Sought: the strain along [001] under uniaxial stress that gives Rb2Mg2BiSb (P4mm) a transverse strain of 0.20 % ± 0.04 %. Method: PBE. Program: VASP 6.6.1. Calculations are available only at -2, -1, +1 and +2 %.

The first run, at +1 %, gives -0.19 %. The result is too low. The next setting, -2 %, was taken on the side indicated by the fact that a crystal that is stretched in one direction usually shrinks across it. It gave 0.44 %. By a linear estimate from the two latest runs, the target lies at about -0.9 %. The run is made at -1 %, the nearest possible setting, and gives 0.21 %. This satisfies the tolerance for the target value 0.20 %, and the search ends after three runs.